### Worked exercise: finding the pressure that gives AgW (CsCl type) a chosen Fermi velocity

The task is to find the pressure that brings the Fermi velocity of AgW (CsCl type) to 3.585 ×10⁵ m/s, within 0.010 ×10⁵ m/s. Each run is a calculation with PBEsol+SOC in GPAW 26.7.0. The crystal structures were relaxed beforehand with r2SCAN. Only the settings 0, 3, 6, 9 and 12 GPa are available for the calculations.

The first run is at 3 GPa. It gives 3.502 ×10⁵ m/s. That is too low. A single point does not show the trend. A run at 9 GPa gives 3.614 ×10⁵ m/s. The results at 3 GPa and 9 GPa bracket the target. The next run is at 6 GPa, between the two. This gives 3.559 ×10⁵ m/s. No available setting meets the tolerance. The target 3.585 ×10⁵ m/s falls between the results for 6 GPa and 9 GPa, which are neighbours. We report 6 GPa as the closest, giving 3.559 ×10⁵ m/s. Linear interpolation puts the target near 7.4 GPa.